### Which of the films that contain sodium has the wanted electron affinity?

The goal is an electron affinity of 2.472 eV, within 0.100 eV. The candidates are 14 films that contain sodium. We calculate them one after the other with PBEsol, using GPAW 26.7.0.

Earlier calculations provide one more number per candidate, the band gap. See the table.

| candidate | crystal structure | film | band gap (eV) |
|---|---|---|---|
| Na2Li3I5(110) | – | 10 Å, Na at the surface | 3.23 |
| NaInTe2(101) | I4/mcm | 5.4 Å | 1.22 |
| K3Na2Cl5(010) | Immm | 12.1 Å | 4.97 |
| Na4H2ClF(11-20) | – | 7 Å, F at the surface | 2.92 |
| NaBr(001) | rock salt | 14.8 Å | 4.19 |
| NaLiY2Se4(010) | C2/m | 10.1 Å | 1.37 |
| NaLi2H3(10-10) | P-3m1 | 7.9 Å | 2.10 |
| BaNaBi(10-10) | P-62m | 22.3 Å | 0.34 |
| NaCl(001) | rock salt | 8.4 Å | 5.05 |
| Na2Zn2S3(010) | P2_1/c | 7.1 Å | 2.40 |
| Na3LiS4(11-20) | P-6m2 | 6.5 Å | 1.16 |
| NaAuSe(11-20) | P6_3/mmc | 6.6 Å | 1.26 |
| KNaF2(11-20) | R-3m | 5.2 Å | 4.58 |
| NaZnF3(001) | Pnma | 8.1 Å | 3.68 |

This rule holds for films that contain sodium in earlier results: if the band gap is larger, the electron affinity is mostly smaller. It guides the search.

1. First we calculate KNaF2(11-20). Its electron affinity is 1.105 eV.
2. The value is below the target. So the next crystal should have a smaller band gap. Na2Zn2S3(010) has 2.40 eV, and it gives 2.442 eV.

So this crystal is the one we wanted. We stop.